## Finding the thickness of a film with (11-20) faces at which ScAlN2 (R3m) reaches the wanted electron affinity

I search for the thickness of a film with (11-20) faces that gives ScAlN2 (R3m) an electron affinity of 1.96 eV, within 0.01 eV. The runs use r2SCAN in VASP. Keep in mind that the setup allows 6.6, 8.2, 9.8 and 11.5 Å and nothing else.

I start at 6.6 Å and get 2.05 eV. The first run was made at an extreme of the available settings, and the value obtained was too high. Only the settings on one side therefore remain, and 8.2 Å is taken next. It gives 2.04 eV. Since the last step goes the right way without getting there, I try 9.8 Å, further on, and get 1.95 eV. This lies within the tolerance, so I stop the search.